# Screening crystals that contain chlorine by maximum zone-centre phonon frequency without LO shift

Which of 13 crystals that contain chlorine has a maximum zone-centre phonon frequency without LO shift of 366.10 cm⁻¹, within 7.00 cm⁻¹? We calculate the maximum zone-centre phonon frequency without LO shift for one candidate at a time, using MACE-MPA-0 in MACE. Earlier calculations give the mean nearest-neighbour distance of each candidate. The table below lists these values.

```
candidate           mean nearest-neighbour distance (Å)
K2RuBr3Cl3 (R3m)                                  2.690
K3PCl6 (Fm-3m)                                    2.753
Ta2Au2P3Cl3 (Amm2)                                2.481
Tl2BrCl (P4/mmm)                                  3.434
AlCdS2Cl (P2/m)                                   2.468
ScCdS2Cl (P2/m)                                   2.576
GaCdS2Cl (P2/m)                                   2.495
Li2Ag2BrCl3 (Pmm2)                                2.667
Na3CuCl4 (P-43m)                                  2.509
RbVCl3 (P6_3/mmc)                                 2.697
BaClF (P4/nmm)                                    2.884
InCdS2Cl (P2/m)                                   2.601
CsKSnCl6 (F-43m)                                  2.749
```

We can make use of earlier results for crystals that contain chlorine. In those, the mean nearest-neighbour distance and the maximum zone-centre phonon frequency without LO shift mostly move in opposite directions, so a larger mean nearest-neighbour distance points to a lower maximum zone-centre phonon frequency without LO shift.

The first candidate is BaClF, which gives 271.57 cm⁻¹. That is too low, so next we pick a crystal with a smaller mean nearest-neighbour distance: ScCdS2Cl, at 2.576 Å. It gives 368.82 cm⁻¹. This is within the tolerance of the target, so this crystal is the one we were looking for.